The shortest interatomic distance of Mg2Ge (antifluorite) depends on the pressure. We look for the pressure that gives 2.78 Å, within 0.01 Å. For this we run PBE calculations in the unnamed code. The runs are limited to 0, 0.9, 15 and 22.5 GPa.

We start at 15 GPa. The result is 2.60 Å. The result so far is too low. We know that pressure usually brings the atoms closer together. So the next run uses 0.9 GPa. It gives 2.76 Å. A linear estimate from the last two runs points to about -0.86 GPa. We take the nearest setting, 0 GPa. The result is 2.78 Å. This result matches 2.78 Å within the tolerance. So the search is complete.

Every run from this section appears in the following table. The rows follow the order of the runs.

| pressure (GPa) | shortest distance (Å) |
|---|---|
| 15 | 2.60 |
| 0.9 | 2.76 |
| 0 | 2.78 |